This entry seeks, among 10 sheets that contain magnesium, one with a band gap of 6.12 eV, within 0.20 eV. The band gap is calculated for one candidate at a time with r2SCAN in VASP. Each candidate's mean nearest-neighbour distance, taken from earlier calculations, is shown in the following table.

| candidate | mean nearest-neighbour distance (Å) |
|---|---|
| MgGeSn2O4 | 2.0538 |
| MgO | 1.9794 |
| CaMg4ZnCl12 | 2.5033 |
| MgGe2SnO4 | 2.0227 |
| MgGe12 | 2.4022 |
| MgGe3O4 | 1.9947 |
| Mg3SiPb2Cl18 | 2.4236 |
| CaMg2Cl6 | 2.5252 |
| Mg2Br3F | 2.4735 |
| MgC12 | 1.5038 |

In earlier results for sheets that contain magnesium, crystals whose mean nearest-neighbour distance is larger mostly had a larger band gap. The search follows this rule within the family.

For MgC12, the first candidate, the calculation gives 0.00 eV. Since the result falls short of the target, CaMg2Cl6 follows, its mean nearest-neighbour distance being larger at 2.5252 Å. The result is 6.22 eV. Here the crystal that was looked for is found, and no further candidates are needed.